We have 12 nickel-doped crystals that contain copper and want one with a substitution energy of -0.950 eV, within 0.080 eV. The substitution energy is calculated for one candidate at a time, with HSE06 using the unnamed plane-wave code.

The following table shows the distance to the site's neighbours of the candidates, as found in earlier calculations.

```
candidate,crystal structure,defect,mean distance to neighbours (Å)
AlCu,C2/m,"Ni-doped, cell of 30 atoms",2.564
CuPt7,Fm-3m,"Ni-doped, cell of 32 atoms",2.701
CoCuSn4,P4/mmm,"Ni-doped, cell of 24 atoms",2.686
CuSn,NiAs type,"Ni-doped, cell of 32 atoms",2.608
Cu3Ge,P6_3/mmc,"Ni-doped, cell of 24 atoms",2.596
Al3Cu2,P-3m1,"Ni-doped, cell of 30 atoms",2.580
CuPSe,Pnma,"Ni-doped, cell of 24 atoms",2.268
Cu3AsS4,Pmn2_1,"Ni-doped, cell of 32 atoms",2.217
Cu4Pd,C2/m,"Ni-doped, cell of 30 atoms",2.560
Cu2ZnSnS4,I-4,"Ni-doped, cell of 32 atoms",2.295
AlCuPt2,P4/mmm,"Ni-doped, cell of 32 atoms",2.679
TiAlCu2,Heusler,"Ni-doped, cell of 32 atoms",2.561
```

The choice is guided by earlier results for nickel-doped crystals that contain copper. In these, a larger distance to the site's neighbours mostly comes with a lower substitution energy.

For the first candidate, Ni-doped TiAlCu2, the substitution energy is -0.862 eV. Too high. Ni-doped Al3Cu2, with a larger distance to the site's neighbours of 2.580 Å, comes next. It yields -1.583 eV. That is too low, so the next candidate should have a smaller distance to the site's neighbours: Ni-doped AlCu, at 2.564 Å. It gives -0.992 eV. With this result the search ends: this crystal is the one that was looked for.